**Picking one of the crystals of space group P3m1 by its band gap**

I searched 17 crystals of space group P3m1 for one with a band gap of 2.90 eV, allowing 0.10 eV either way. The band gap of each candidate came from a separate revPBE calculation in GPAW. Before these calculations, the structures were relaxed with PBE, which is a different method from the one used for the values here.

The mean atomic mass of every candidate was known beforehand. Here it is:

| candidate | mean atomic mass (u) |
|---|---|
| ZnHg2SeS2 | 101.6 |
| KLiSO | 23.5 |
| AgPd | 107.1 |
| LaY2ScO6 | 45.8 |
| GaInP2 | 61.6 |
| CdPbSeS | 107.7 |
| CsLiSO | 47.0 |
| RbLiSO | 35.1 |
| AlGaBN3 | 24.9 |
| Ta2Si4Ge5C | 70.8 |
| ScAl2GaN4 | 28.1 |
| AlGaSbP | 62.4 |
| ScAlInN3 | 38.1 |
| Mg3Se2S | 43.8 |
| Cd3Hg3Se5S | 113.8 |
| InAgSn | 113.8 |
| NaLiSO | 19.5 |

Among crystals of space group P3m1, a higher mean atomic mass has mostly gone with a smaller band gap in earlier results. I used that to guide the choice. I started with InAgSn, which gives 0.00 eV. Since the value falls short, the next candidate is ScAl2GaN4, whose mean atomic mass of 28.1 u is lower. The result is 2.86 eV. That is close enough to 2.90 eV, so the search stops with this crystal.